Question: which of 12 crystals that contain iridium reaches a density of states near the Fermi level of 0.27 states/eV per atom, within 0.04 states/eV per atom? I answer it one calculation at a time, with PBE in SIESTA. All structures had been relaxed with PBEsol first.

The table gives the known mean atomic mass of every candidate.

| candidate | structure | mean atomic mass (u) |
|---|---|---|
| LiTiIr2 | Heusler | 109.8 |
| LaIrP | I4_1md | 120.7 |
| TiTaIr2 | P4/mmm | 153.3 |
| Co2IrRu | P4/mmm | 102.8 |
| CoNiIrSi6 | Imm2 | 53.2 |
| ZrVIrSi2 | I-4m2 | 78.1 |
| Fe2CoPt2Ir3 | Pmm2 | 142.2 |
| NiIr2SiGe2 | P3m1 | 102.7 |
| Al2CoIr | P4/mmm | 76.3 |
| Al3NiRhIr | P4mm | 72.5 |
| Ir6GeAs | R-3m | 162.6 |
| PtIrMo6 | Pm-3 | 120.4 |

My choice follows earlier results for crystals that contain iridium, in which the density of states near the Fermi level is mostly higher where the mean atomic mass is higher.

Starting with PtIrMo6: 1.22 states/eV per atom. The result is above the target, so the next pick has a lower mean atomic mass. That is CoNiIrSi6, with 53.2 u, and it gives 0.26 states/eV per atom. This crystal fits, which ends the search.